The task is to bring the band gap of AlBP2 (R3m) to 0.35 eV, within 0.01 eV, by changing the biaxial strain in the (11-20) plane. Each run is an RPBE calculation in GPAW 26.7.0. We did not relax the structures again. They had been relaxed with PBEsol before. Only a fixed set of settings can be used. These are -1.5, -1, -0.5 and 0 %.

Our first calculation is at 0 %. It yields 0.52 eV. The first run already sat at an end of the range and came out too high. So the search can only move in one direction. We try -1 % next. It gives 0.41 eV.

A linear estimate puts the target at about -1.55 %. We choose the nearest setting, -1.5 %. The run gives 0.35 eV. This is close enough to 0.35 eV. The search ends after three runs.